## Matching a set lattice parameter a across crystals of space group Imm2

This entry searches 9 crystals of space group Imm2 for a lattice parameter a of 4.1090 Å. A deviation of 0.0200 Å is accepted. Each candidate is calculated in turn with PBE+D3 in SIESTA 5.4.2. Already known for all candidates is the mean atomic mass. It appears in the table.

| candidate | mean atomic mass (u) |
|---|---|
| In3SbAsP | 95.4 |
| Al3SbAsP | 51.4 |
| ZnHg2Te3 | 141.6 |
| Ga3SbAsP | 72.8 |
| Al3As2P | 43.6 |
| Ba3In2Se3O3 | 84.2 |
| Al5P4N | 27.3 |
| Ba3In2S3O3 | 71.4 |
| In7As2P5 | 79.2 |

For crystals of space group Imm2, the mean atomic mass and the lattice parameter a tend to rise together. A higher mean atomic mass usually means a larger lattice parameter a. The search uses this pattern.

For Al3As2P, the first candidate, the lattice parameter a is 3.9914 Å.

The result falls short. Next comes Al3SbAsP, with a higher mean atomic mass of 51.4 u. The calculation gives 4.1126 Å.

This crystal meets the target of 4.1090 Å. The search ends here.